This report tracks a search for the pressure that brings the lattice parameter c of LuNi2B2C (I4/mmm) to 10.541 Å within 0.007 Å, using PBE in the unnamed code. The available settings are limited to 0, 2, 4 and 6 GPa.

Starting at 0 GPa gives 10.555 Å. So far the result is too high, and pressure usually shortens the lattice parameters. The search therefore moves to 4 GPa, giving 10.486 Å.

The target is bracketed by 0 GPa and 4 GPa. At 2 GPa, between them, the result is 10.520 Å. Outcome: no suitable setting. The results for the neighbours 0 GPa and 2 GPa enclose 10.541 Å, both outside the tolerance. 0 GPa is closest, giving 10.555 Å. The line through both results meets the target at roughly 0.8 GPa.